## Effect of biaxial strain in the (100) plane on the mean nearest-neighbour distance of Ni3PdSi3Ge (Pm)

At what biaxial strain in the (100) plane does the mean nearest-neighbour distance of Ni3PdSi3Ge (Pm) come to 2.307 Å, within 0.001 Å? Calculations with PBEsol in VASP 6.6.1 answer this. The runs are restricted to -2.25, -1.5, -0.75 and 0 %.

The first run, at 0 %, gives 2.318 Å. It is known that stretching a crystal usually moves its atoms apart. As the value obtained so far is too high, -1.5 % is chosen next and yields 2.309 Å. Continuing in the same direction to -2.25 % gives 2.306 Å. As this lies within the tolerance, no further runs are needed. The search took three runs. The exact target of 2.307 Å corresponds, by interpolation, to about -2.000 %.